Searching crystals of space group R3m for a target minimum direct gap

We search among 11 crystals of space group R3m for one with a minimum direct gap of 0.5 eV within 0.1 eV, computing one candidate at a time with r2SCAN in VASP 6.6.1.

The mean atomic mass is already known for every candidate. The table lists it:

<table>
<tr><th>candidate</th><th>mean atomic mass (u)</th></tr>
<tr><td>ScH3C3O6</td><td>13.85</td></tr>
<tr><td>InCdAsS</td><td>83.55</td></tr>
<tr><td>NaSiNO</td><td>20.27</td></tr>
<tr><td>ZrTiSn2O6</td><td>47.25</td></tr>
<tr><td>YVNi2Sn2</td><td>82.44</td></tr>
<tr><td>NaCNO</td><td>16.25</td></tr>
<tr><td>Zn4CdSe2S3</td><td>62.81</td></tr>
<tr><td>Al4SbAs3</td><td>56.81</td></tr>
<tr><td>Mg4CdSe2S3</td><td>46.38</td></tr>
<tr><td>NaGeNO</td><td>31.41</td></tr>
<tr><td>HgPbTeSe</td><td>153.59</td></tr>
</table>

Among crystals of space group R3m, a higher mean atomic mass has mostly gone together with a smaller minimum direct gap in earlier results, and the search makes use of this.

The first candidate is ZrTiSn2O6, and its minimum direct gap comes out as 2.5 eV.

The result lies above the target. We move to a higher mean atomic mass and choose InCdAsS (83.55 u), which yields 0.5 eV.

That is within the tolerance, so the search has found its crystal.